The minimum direct gap of 10 crystals that contain silicon is calculated one by one with HSE06@PBE in GPAW 26.7.0 until one comes within 0.200 eV of 1.171 eV. The crystal structures had been relaxed with PBEsol before these calculations. The following table lists the candidates and their mean atomic masses, which are already known.

| candidate | mean atomic mass (u) |
|---|---|
| ZrSi2N4 (R3m) | 29.06 |
| ZrSiSn2O8 (Cmm2) | 40.39 |
| Si5Ge (Imm2) | 35.51 |
| Zr3Si3N8 (P-6) | 33.57 |
| HfSiSnO6 (P2) | 46.81 |
| Si3Sn (R3) | 50.74 |
| SiO2 (Ama2) | 20.03 |
| Ca2SiO4 (Pnma) | 24.61 |
| Ba3TaGa3Si2O14 (P321) | 47.06 |
| MgSiO3 (R3c) | 20.08 |

Since earlier results for crystals that contain silicon show that those with a higher mean atomic mass mostly have a smaller minimum direct gap, the mean atomic mass of each candidate offered a guide to where its minimum direct gap would lie. The first result is that of SiO2: 7.494 eV. This is above the target, and Si3Sn is chosen next for its higher mean atomic mass of 50.74 u. It yields 1.061 eV. This is the crystal sought, since its result meets the target of 1.171 eV.